Our aim is a crystal with a volume per atom of 20.9 Å³, within 0.3 Å³, among 8 crystals of the NiAs type. We calculate candidates one after the other with AM05 in SIESTA 5.4.2. Below, we list the mean atomic mass of each candidate, available before the search.

| candidate | mean atomic mass (u) |
|---|---|
| CoBi | 133.96 |
| CoP | 44.95 |
| PbSe | 143.09 |
| CoAs | 66.93 |
| MnTe | 91.27 |
| SiGe | 50.36 |
| CoSb | 90.35 |
| PtSb | 158.42 |

Among crystals of the NiAs type, a higher mean atomic mass mostly goes with a larger volume per atom, according to earlier results. The search uses this to pick candidates. First we calculate CoSb and obtain 16.4 Å³. Too low. We therefore turn to CoBi, whose mean atomic mass is higher at 133.96 u, and obtain 18.3 Å³. To bring the value up, we take PtSb, a crystal with a higher mean atomic mass of 158.42 u. The result is 20.9 Å³. This crystal is the one the search looks for, so it ends here.